Finding the pressure at which Li (bcc) reaches a target mean nearest-neighbour distance

We want a mean nearest-neighbour distance of 2.78 Å for Li (bcc), within 0.01 Å. The setting to change is the pressure. All runs are PBE calculations in GPAW. Only a fixed set of settings can be used. These are 0, 1, 2 and 4 GPa.

We start at 2 GPa. The result is 2.86 Å.

From physics we know that pressure usually brings the atoms closer together. The current value is too high, so we move to 4 GPa. The result is 2.78 Å. This meets the target. The search is over after two runs.